Here there are 9 crystals that contain indium, and the goal is the one whose minimum direct gap comes to 0.381 eV, within 0.080 eV. Each candidate is calculated separately with HSE06, using VASP 6.6.1. The starting point is a set of structures relaxed with PBE, a different method from the one behind these results. The table below gives the mean atomic mass, which we already have for each candidate.

| candidate | structure | mean atomic mass (u) |
|---|---|---|
| GaInN2 | P-4m2 | 53 |
| In3As2P | I-4m2 | 88 |
| Al2GaInN4 | P3m1 | 37 |
| GaIn5N6 | Cm | 61 |
| Cs2InCuBr6 | Fm-3m | 92 |
| InAlN2 | R-3m | 42 |
| Y3InN4 | C2/m | 55 |
| AlInCu2S4 | P-3m1 | 50 |
| Sc2AlIn2BN6 | Cm | 37 |

Earlier results for crystals that contain indium show that a higher mean atomic mass mostly goes with a smaller minimum direct gap, and we use that to pick the next candidate. The first candidate is Sc2AlIn2BN6, with a minimum direct gap of 2.472 eV. We're above the target, so we pick In3As2P, whose mean atomic mass of 88 u is higher. That gives 0.468 eV. The linear estimate from the last two results is a mean atomic mass of about 90 u. Of those left, Cs2InCuBr6 is nearest, with 92 u, and it comes out at 0.364 eV. That settles it: this crystal is the one we were looking for.